This section seeks the biaxial strain in the (001) plane that brings the in-plane stress of Ga3Sb2As (I-4m2) to 1.558 GPa, within 0.300 GPa. The calculations are done with LDA in CP2K. Within this work, runs are possible at -3, -1.5, +1.5 and +3 % and at no other settings.

A first run is made at −1.5 % and gives −1.579 GPa. It is known that more stretching needs more tensile stress. With the present value too low, the next run therefore uses +1.5 %, which yields 1.364 GPa. Since this result is close enough to the target of 1.558 GPa, the search ends.